For Zr4WC5 (R-3m), we need the strain along [0001] under uniaxial stress at which its density comes to 8.20 g/cm³ within 0.01 g/cm³. We find it with PBEsol runs in VASP 6.6.1. Any run has to use one of -3, -1.5, 0, +1.5 and +3 %.

We start at -1.5 % and obtain 8.38 g/cm³. Next comes +1.5 %, chosen because stretching a crystal usually lowers its density and the value so far is too high. This run gives 8.26 g/cm³. Drawing a straight line through the last two points puts the target near +3.0 %. We run the closest available setting, +3 %, and get 8.20 g/cm³. The target of 8.20 g/cm³ is thus met within the tolerance after three runs.